Matching a wanted mean nearest-neighbour distance for TaNbAl2O8 (Cm) by adjusting the biaxial strain in the (001) plane

For TaNbAl2O8 (Cm), which biaxial strain in the (001) plane brings the mean nearest-neighbour distance to 1.876 Å, within 0.001 Å? Each trial is a WC calculation in SIESTA 5.4.2. The available settings are -1.5, -0.75, 0, +0.75 and +1.5 %. There are no runs at any other setting.

We start at 0 %. That gives 1.869 Å. The value so far is too low. Since stretching a crystal usually moves its atoms apart, the next setting to try is +0.75 %, on the side that this points to. It gives 1.876 Å. That meets the target of 1.876 Å within the tolerance, which ends the search.